The task is to pick, from 10 crystals of three elements, a crystal with a band gap of 1.9 eV within 0.2 eV. We calculate the band gap with PBE in the unnamed code, one candidate at a time.

For each candidate the formation energy is already known from earlier calculations. These values are collected below.

```
candidate,formation energy (eV/atom)
Hf3GeO8 (P2/m),-2.93
ZrHf3N4 (Imm2),-1.65
HgZnTe2 (P-4m2),-0.30
ScTaO4 (C2/c),-3.12
Pd8Si7Ge (Pm),-0.52
Mg5ZnS6 (R3),-1.33
CaSO4 (Pmn2_1),-2.16
SnSiO4 (P-42_1m),-1.99
OsBiP (Pmn2_1),-0.01
SiGe5Sn4 (Imm2),0.07
```

The choice is guided by a trend seen in earlier results for crystals of three elements: a higher formation energy mostly comes with a smaller band gap.

A first calculation for Pd8Si7Ge yields a band gap of 0.0 eV.

That falls short, so a crystal with a lower formation energy is next. For ZrHf3N4, with a formation energy of -1.65 eV/atom, we find 0.0 eV.

The value lies below the target, so the next candidate should have a lower formation energy. We choose Hf3GeO8 (-2.93 eV/atom) and obtain 2.4 eV.

The value lies above the target, so the next candidate should have a higher formation energy. We choose CaSO4 (-2.16 eV/atom) and obtain 5.7 eV.

Against expectation, CaSO4 moved away from the target, a reminder that the formation energy is only a rough guide. Since the result is too high, we move to SnSiO4, whose formation energy of -1.99 eV/atom is higher. Its result is 1.8 eV.

This is the crystal that was sought, so the search ends here.